Using VASP at the PBEsol level, I search for the pressure that brings the band gap of LuPO4 (I4_1/amd) to 6.166 eV, with a tolerance of 0.030 eV. Only the settings 0, 5, 10 and 15 GPa could be computed, so the answer has to be chosen from among them.

The initial run at 15 GPa gives a value of 6.536 eV. My first result, obtained at one limit of the settings, exceeded the target. With only one direction left to explore, I ran 10 GPa next and obtained 6.378 eV. A straight line through the last two runs reaches the target at about 3.3 GPa. The nearest available setting is 5 GPa, which gives 6.170 eV. The result agrees with 6.166 eV within the tolerance, which concluded the search. In total I made three runs.